This search asks which of 10 crystals that contain oxygen has a mean nearest-neighbour distance of 1.82 Å to within 0.02 Å. Candidates are calculated one by one with PBE+D3(BJ), using SIESTA.

For guidance, the table below gives the known mean atomic mass of each candidate.

```
candidate,structure,mean atomic mass (u)
MgZn7O8,Cm,38.12
ZnSnO2,Imma,54.02
ZnSnO2,P4mm,54.02
MgZnO2,Ima2,30.42
NaNO3,R-3c,17.00
Mg2Zn2Cd2SO5,Cm,43.02
CaCdSi2O6,C2/c,30.47
ZnCdO2,Pmc2_1,52.45
Si2GeO6,C222,24.98
MgZnCd2O4,Amm2,47.31
```

For crystals that contain oxygen, earlier results suggest that the mean atomic mass and the mean nearest-neighbour distance tend to rise together. That helps in choosing which candidate to try. For ZnCdO2, the first candidate, the mean nearest-neighbour distance is 2.04 Å. Since the value is too high, we move to MgZn7O8, which has a lower mean atomic mass (38.12 u). The result is 1.98 Å. The result is above the target. Next is MgZnO2, with a lower mean atomic mass of 30.42 u, which gives 1.96 Å. This is too high, so we go to a crystal with a lower mean atomic mass: Si2GeO6, whose mean atomic mass is 24.98 u. It gives 1.65 Å. The search ends here without a match. Going by the results so far and the rule that guided the search, the crystal we want should have a mean atomic mass between 24.98 u and 30.42 u, but none of the candidates we have not yet tried falls in that range. The closest result was that of MgZnO2, at 1.96 Å.